**A screen of crystals that contain tellurium by volume per atom**

This page records a search among 15 crystals that contain tellurium for a volume per atom of 13.81 Å³ (tolerance 0.80 Å³). Each candidate was calculated individually with r2SCAN as implemented in VASP. The table below lists the mean atomic mass of each candidate, which is already known.

| candidate | structure | mean atomic mass (u) |
|---|---|---|
| W2TeO9 | P4/mmm | 53.27 |
| Hg4TeSeS2 | Cm | 134.13 |
| Ge4SnTe4Se | R3m | 99.86 |
| Sn6Te5Se | C2/m | 119.10 |
| In2CuAgTe2Se2 | C2 | 101.77 |
| Mg2TeS | P-4m2 | 52.07 |
| Mg2ZnCdTe4 | Cm | 92.10 |
| Tl2HgTe4 | I-4 | 159.96 |
| KLiZnTe2 | I-4m2 | 73.32 |
| Cu2HgSiTe4 | I-4 | 108.27 |
| MgBeCd2Te4 | P3m1 | 96.07 |
| Ga2Te2Se | Cc | 94.72 |
| LaCrTeO6 | P312 | 46.06 |
| ScCuTe2 | P3m1 | 90.93 |
| Ge4TeS3 | R-3m | 64.29 |

Among crystals that contain tellurium, a higher mean atomic mass has in earlier results mostly gone together with a larger volume per atom, and the search makes use of this. The search begins with Mg2ZnCdTe4, which gives 32.78 Å³. To lower the result, a candidate with a lower mean atomic mass is needed. LaCrTeO6, at 46.06 u, gives 13.38 Å³. This crystal meets the target within the tolerance and is the one sought.